# Finding the biaxial strain in the (100) plane that gives FeSe2 (Pnnm) a chosen mean nearest-neighbour distance

The task is to find the biaxial strain in the (100) plane at which FeSe2 (Pnnm) has a mean nearest-neighbour distance of 2.307 Å, to within 0.004 Å. The calculations use WC in Quantum ESPRESSO 7.5. Only the following settings are available for runs: -2.4, -1.2, 0, +1.2 and +2.4 %.

At 0 %, the starting point, the result is 2.333 Å.

The value so far is too high. Since stretching a crystal usually moves its atoms apart, the next setting should be −2.4 %. The run at −2.4 % gives 2.297 Å.

A straight line through the last two runs reaches the target at about −1.7 %. The nearest available setting is −1.2 %, which gives 2.315 Å.

Between −2.4 % and −1.2 %, which are adjacent settings, the result crosses the target of 2.307 Å. Neither of them is within the tolerance, however. Of the two, −1.2 % comes closest with 2.315 Å. Drawing a straight line between the two results, we would expect the target at about −1.7 %.